At what thickness of a film with (110) faces does MnCo (CsCl type) reach a density of states near the Fermi level of 1.208 states/eV per atom, within 0.006 states/eV per atom? To find out, I run calculations with PBEsol in VASP 6.6.1. The calculations can be set up at 4, 6, 7.9 and 9.9 Å, and at no other settings.

First run: at 7.9 Å, the value is 1.189 states/eV per atom. This is below the target. To see how the value responds, I run at 6 Å as well and get 1.204 states/eV per atom. The target of 1.208 states/eV per atom is now met within the tolerance, so the search ends after two runs.